At what strain along [001] under uniaxial stress does the uniaxial stress of BaSrHfTiO6 (Pmmm) reach -3.679 GPa, to within 0.400 GPa? We answer this with calculations using PBE in VASP. The choice is restricted to -1.5, -0.75, +0.75 and +1.5 %, since these are the only settings at which a run can be made.

We begin at -0.75 % and obtain -1.953 GPa. So far the value is too high. Physics gives a clear hint here: more stretching needs more tensile stress. Following that hint, we move to -1.5 % and obtain -3.958 GPa. This result lies within the tolerance, which completes the search. An exact value of -3.679 GPa would lie, by interpolation, at about -1.396 %.